### Finding the right biaxial strain in the (100) plane for a chosen mean nearest-neighbour distance in Cu3AuSn4 (C2/m)

The goal is a mean nearest-neighbour distance of 2.5930 Å for Cu3AuSn4 (C2/m), give or take 0.0004 Å. The question is what biaxial strain in the (100) plane gets there. We use PBEsol calculations in VASP 6.6.1 to find out. Runs were possible at a fixed set of settings only. These were -2.4, -1.6, -0.8 and 0 %.

The search begins at 0 %, with a result of 2.5911 Å. A value that is too low at an end of the range leaves just one direction to go. So the search moves to -0.8 %. This run gives 2.5930 Å. This is close enough to the target of 2.5930 Å. The search stops after two runs.